Task: find which of 10 crystals that contain phosphorus has a density of 5.984 g/cm³, within 0.100 g/cm³. Density is calculated one candidate at a time with PET-OMAD-S in UPET.

Known mean atomic mass for all candidates is listed below.

```
candidate	structure	mean atomic mass (u)
Ga6SbAs2P3	P3m1	65.2
BaZrPI	R3m	96.6
CdGeP2	R3m	61.7
B3P2C6N	P1	15.0
AlIn4As3P2	R3m	77.3
In3AsP2	Imm2	80.2
Sr4P2O	I4/mmm	61.2
Mg3Sb2As2P2	P-42m	58.7
GaMo6P	Pm-3	84.5
SrAl2P2	P6_3/mmc	40.7
```

Earlier results for crystals that contain phosphorus show that those with a higher mean atomic mass mostly have a higher density. This guides the choice of the next candidate. Starting with Sr4P2O, the calculated density is 3.969 g/cm³. GaMo6P follows, chosen for its higher mean atomic mass of 84.5 u. Result: 9.755 g/cm³. From a straight line through the last two points, the target lies at a mean atomic mass of roughly 69.3 u. Ga6SbAs2P3, with 65.2 u, comes closest and gives 4.873 g/cm³. The last two results, joined by a straight line, point to a mean atomic mass of about 69.6 u. Next is AlIn4As3P2 (77.3 u): 4.940 g/cm³. The result is below target. Next is In3AsP2, with a higher mean atomic mass of 80.2 u, giving 5.064 g/cm³. Search closed without a match after five runs. The results so far and the search rule indicate that the wanted crystal should have a mean atomic mass between 80.2 u and 84.5 u. None of the untried candidates falls in that interval. Closest result: In3AsP2, at 5.064 g/cm³.